The target is a transverse strain of 0.9 % for Mg2PN3 (Cmc2_1), with a tolerance of 0.1 %. The setting varied is strain along [010] under uniaxial stress. Each run is an HSE06 calculation in VASP. Calculations can be run at -2.4, -1.2, +1.2 and +2.4 % and at no other settings.

The search starts at -1.2 %. The result there is 0.4 %. A value that is too low calls for a change of setting. It is known that a crystal that is stretched in one direction usually shrinks across it. This points to -2.4 %. With -2.4 %, the value is 0.8 %. That is within the allowed distance from 0.9 %. The search is complete.